# Finding the pressure that gives LiF (rock salt) a target lattice parameter a

Search for LiF (rock salt): at what pressure is the lattice parameter a equal to 3.86 Å, within 0.01 Å? Each run is a PBEsol calculation in VASP. Runs are available only at 0, 5, 10, 15 and 20 GPa.

Run 1 at 0 GPa gives 4.00 Å. So far the value is too high. The search moves to 10 GPa because pressure usually shortens the lattice parameters. Result: 3.86 Å. This meets the target of 3.86 Å. No further runs.